This search goes through 8 crystals that contain iodine, calculating one minimum direct gap at a time with G0W0@PBE in ABINIT 10.8.3, until one comes within 0.2 eV of 4.9 eV. Before these calculations, the structures had been relaxed with another method, r2SCAN.

The following table shows the known mean atomic mass of each candidate.

```
candidate,structure,mean atomic mass (u)
AgI,zinc blende,117.4
Na2IBr,P4/mmm,63.2
CsPbI3,cubic perovskite,144.2
KI,rock salt,83.0
RbICl2,R-3m,70.8
K3I2Cl,P-3m1,67.8
KSnI3,cubic perovskite,107.7
CsICl2,R-3m,82.7
```

The choice of candidate is guided by earlier results for crystals that contain iodine, in which a higher mean atomic mass mostly came with a smaller minimum direct gap.

A first calculation for Na2IBr gives 5.9 eV. The value lies above the target. We therefore choose a crystal with a higher mean atomic mass, namely CsICl2 (82.7 u), which gives 4.8 eV. Since this is close enough to 4.9 eV, we have found the crystal and stop here after two runs.